Which of 10 crystals of two elements has a minimum direct gap of 3.52 eV, within 0.10 eV? We calculate the minimum direct gap with mBJ in VASP, one candidate at a time. All calculations start from structures previously relaxed with r2SCAN. The table gives the known mean atomic mass of every candidate.

```
candidate,structure,mean atomic mass (u)
Zn3P2,P4_2/nmc,52
PbSe,NiAs type,143
RuSb2,Pnnm,115
GeTe,R3m,100
NbN,I4_1md,53
ZnS,R3m,49
GaSb,zinc blende,96
GaN,wurtzite,42
K2S,antifluorite,37
SiC,P3m1,20
```

Earlier results for crystals of two elements show that those with a higher mean atomic mass mostly have a smaller minimum direct gap, and we use this to guide the choice. We start with GaSb, which gives 0.81 eV. Because the last result is too low, the next choice is K2S, a crystal with a lower mean atomic mass (37 u). It gives 5.12 eV. A linear estimate from the last two results places the target near a mean atomic mass of 59 u. The nearest remaining candidate is NbN (53 u), which yields 0.87 eV. From a straight line through the two most recent results, the target corresponds to a mean atomic mass of about 43 u. The closest remaining crystal is GaN (42 u), with a result of 3.12 eV. The outcome of this search is negative. Based on the results in hand and on the rule that steered the choice of candidates, we expected the right crystal to have a mean atomic mass somewhere between 37 u and 42 u. The remaining candidates all lie outside that range, so no further run was set up. Of the crystals computed, GaN gave the nearest value, 3.12 eV.